The goal is to find, among 9 crystals of space group C2/m that contain chlorine, a crystal with a band gap of 1.319 eV. A deviation of 0.200 eV is accepted. The band gap of each candidate is computed separately with PBEsol in Quantum ESPRESSO. For each candidate, the formation energy is already available from earlier calculations. These values are collected in the following table.

```
candidate     formation energy (eV/atom)
Sr2CN2Cl2                        −1.6595
Rb4NCl                           −0.3262
Cu2Ag3Cl5                        −0.4044
Bi4PClO4                         −0.9440
CrP4H12ICl2                      −0.2726
SrH2CClO3                        −1.7677
RbK5Cl6                          −1.9967
CaH2Se3CCl                       −0.4676
Na3Li3Br2Cl4                     −1.7796
```

Among crystals of space group C2/m that contain chlorine, a higher formation energy mostly goes with a smaller band gap. The search uses this rule to choose the next candidate.

Candidate one is CaH2Se3CCl. Its calculated band gap is 0.000 eV. This is too low. A crystal with a lower formation energy is next: Bi4PClO4, with −0.9440 eV/atom. It gives 0.260 eV. The result falls short of the target. So we choose Sr2CN2Cl2, whose formation energy is lower at −1.6595 eV/atom. Its result is 4.283 eV. The search does not find the wanted crystal. Its formation energy is expected between −1.6595 eV/atom and −0.9440 eV/atom, according to the results and the guiding rule. No untried candidate has a formation energy in that interval. The best result so far belongs to Bi4PClO4, with 0.260 eV. This conclusion rests on three runs in total.